The minimum direct gap of Ga2O3 (R-3c) is to be brought to 5.49 eV, within 0.02 eV, by adjusting the strain along [1-100] under uniaxial stress. All runs use RS-DDH in VASP 6.6.1. The geometries were not optimised in these runs but taken from relaxations performed with r2SCAN. Results can be obtained at 0, +1.5, +3 and +4.5 %. Intermediate or additional settings are not available.

A first calculation is made at 0 %, with the result 5.60 eV. An extreme setting was used for the first run, and the resulting value exceeded the target. The remaining settings all lie on one side of it. Of these, +3 % came next and gave 5.34 eV. A straight line through the last two runs reaches the target at about +1.3 %. The nearest available setting, +1.5 %, gives 5.48 eV. The search is complete after three runs: +1.5 % gives 5.48 eV, meeting the target.

Table of all runs, listed in the order of execution:

```
strain (%)  minimum direct gap (eV)
0                              5.60
3                              5.34
1.5                            5.48
```